Finding the pressure that gives Pb5Te2SeS2 (I4mm) a target effective electron mass

The goal is an effective electron mass of 0.985 mₑ, within 0.020 mₑ, for Pb5Te2SeS2 (I4mm), and the setting we vary is the pressure. All runs use r2SCAN in VASP. Only the settings 0, 0.5, 1, 1.5 and 2 GPa are available for runs, so the search is limited to these.

A first run at 1.5 GPa comes out at 0.639 mₑ.

That is below the target. To see which way the value moves, we also ran at 0.5 GPa and obtained 0.845 mₑ.

Fitting a straight line through the two most recent results gives about -0.18 GPa, and the nearest setting, 0 GPa, yields 0.977 mₑ.

The result is within the tolerance, which completes the search after three runs.